We screen 10 crystals of space group Im-3m that contain ruthenium for a density of states near the Fermi level of 1.786 states/eV per atom, within 0.040 states/eV per atom, calculating one candidate after another with PBEsol in VASP. Earlier calculations give the volume per atom of each candidate, listed below.

| candidate | volume per atom (Å³) |
|---|---|
| Sc4Al3Ru | 18.022 |
| Ti4Al3Ru | 15.253 |
| NiRu7 | 13.380 |
| Ta4Al3Ru | 16.037 |
| Ni3Ru5 | 12.469 |
| Ti3Ru5 | 14.016 |
| RuMo7 | 15.123 |
| Ni7Ru | 10.902 |
| CoRu7 | 13.410 |
| Co7Ru | 11.088 |

Earlier results for crystals of space group Im-3m that contain ruthenium show that those with a larger volume per atom mostly have a lower density of states near the Fermi level, which guides the choice. The search begins with Sc4Al3Ru, at 0.604 states/eV per atom. The value is below the target. A candidate with a smaller volume per atom, Ni3Ru5 at 12.469 Å³, gives 1.314 states/eV per atom. Too low, so we move to a smaller volume per atom: Ni7Ru, with 10.902 Å³, gives 1.763 states/eV per atom. The result is within tolerance, and the search ends with this crystal after three runs.